# Finding a target minimum direct gap among crystals of space group P-3m1

The task was to find a crystal with a minimum direct gap of 4.724 eV, within 0.200 eV, among 13 crystals of space group P-3m1. Calculations used HSE06 in VASP, one crystal after another. We did not relax the structures here. That had been done earlier with PBE+D3(BJ).

Each candidate came with a known mean atomic mass, shown below.

```
candidate   mean atomic mass (u)
Mg3H4Se5                      39
Hf2SnSe6                     106
MgAl2SnO6                     29
ZrP2H2O6                      23
HfSb2H2O6                     47
SiSn3Se6S2                    77
TiSn3Se6S2                    78
HfZnAl2O6                     39
HfSnS4                        71
MgB2H8                         5
MgB2Cl8                       30
Al2GaN3                       28
ZrSnSe4                       88
```

We relied on a trend seen in crystals of space group P-3m1. Where the mean atomic mass was higher, the minimum direct gap was mostly smaller. The next candidate was picked on that basis.

The search began with ZrP2H2O6, which gave 6.075 eV.

This was too high. We picked HfSb2H2O6, with a higher mean atomic mass of 47 u. The result was 4.791 eV.

That was within the tolerance, so this crystal was the one sought. No more crystals were tried.